This section determines the biaxial strain in the (0001) plane at which Ga4InSb5 (R3m) attains an in-plane stress of 0.99 GPa, with a tolerance of 0.20 GPa. All runs use PBEsol in VASP. The settings open to calculation are -2, -1, +1 and +2 %.

At +2 %, the calculation yields 1.91 GPa. The current value is too high. Since more stretching needs more tensile stress, the setting should move accordingly. The next run uses −1 %. Its value is −1.10 GPa. A linear estimate from the last two runs puts the target near +1.1 %. We run at +1 %, the closest available setting, and obtain 0.97 GPa. The result falls within the tolerance around the target. The search is complete after three runs.